The question is at which biaxial strain in the (111) plane the band gap of NaF (rock salt) reaches 5.900 eV, within 0.010 eV. This can be answered with calculations using PBE in VASP 6.6.1. Of all the settings one might want, only -2, -1, 0, +1 and +2 % can actually be computed.

A first run at 0 % comes out at 6.088 eV. This is too high. One run does not show which direction to move in, so the second run is at −1 %, giving 6.140 eV. Since the value moved away from the target, the next run is at +1 %, in the opposite direction. It gives 5.992 eV. A linear estimate based on the last two runs suggests +2.2 %. The closest setting is +2 %, and the calculation there gives 5.897 eV. That counts as a match for the target, and the search is finished after four runs.